### Biaxial strain in the (001) plane required for a chosen band gap in GaCuSiO4 (Cc)

At what biaxial strain in the (001) plane does the band gap of GaCuSiO4 (Cc) reach 0.80 eV, within 0.01 eV? We answer this with PBE calculations in the unnamed code. Only -1.5, 0, +1.5 and +3 % can be used as settings for the runs.

The run at 0 % comes out at 0.74 eV. Too low, but a single run gives no direction, so we added a run at −1.5 %. It gives 0.66 eV. A straight line through the last two runs reaches the target at about +1.1 %. The nearest available setting is +1.5 %, which gives 0.80 eV. This is close enough to 0.80 eV, and the search ends after three runs.